Which biaxial strain in the (0001) plane gives Ga2SeS (P6_3mc) a mean nearest-neighbour distance of 2.4207 Å, within 0.0007 Å? Calculations with BLYP+D3(BJ) in SIESTA will tell us. The runs available to us cover -1.5, -1, -0.5 and 0 %, and nothing in between.

The first run, at −1.5 %, gives 2.4163 Å. Here is the reasoning. The value is too low, and stretching a crystal usually moves its atoms apart. Following that, we pick −0.5 % and get 2.4252 Å. A straight line through the last two runs hits the target at about −1.01 %. The nearest available setting is −1 %, and there we get 2.4206 Å. Here the result is inside the tolerance, and the search is done after three runs.